### Target work function within films that contain copper

This search goes through 8 films that contain copper looking for a work function of 4.530 eV (tolerance 0.020 eV). Each candidate is calculated on its own, using r2SCAN in GPAW 26.7.0.

For a start, here is the mean nearest-neighbour distance of each candidate from earlier calculations.

| candidate | crystal structure | film | mean nearest-neighbour distance (Å) |
|---|---|---|---|
| AlCuRu(110) | half-Heusler | 6.0 Å | 2.4228 |
| Ga2Cu(001) | P4/mmm | 5.8 Å | 2.6204 |
| LaGa3Cu(100) | I4mm | 4.2 Å | 2.6235 |
| Ti3Cu2(0001) | – | 12 Å, Cu at the surface | 2.6559 |
| Cu2Sn3(0001) | P6_3/mmc | 12.6 Å | 2.6395 |
| BaCu2As2(101) | I4/mmm | 7.9 Å | 2.5665 |
| CuAg(001) | P4/nmm | 21.5 Å | 2.5968 |
| Ti2AlCu(110) | Pmmm | 4.6 Å | 2.5781 |

Among films that contain copper, a larger mean nearest-neighbour distance mostly goes with a smaller work function in earlier results. We use that to guide the choice.

Starting with Ti3Cu2(0001): 3.562 eV.

Too low, so we chose AlCuRu(110), with a smaller mean nearest-neighbour distance of 2.4228 Å. It gives 4.523 eV.

So this crystal is the one the search was after. Done after two runs.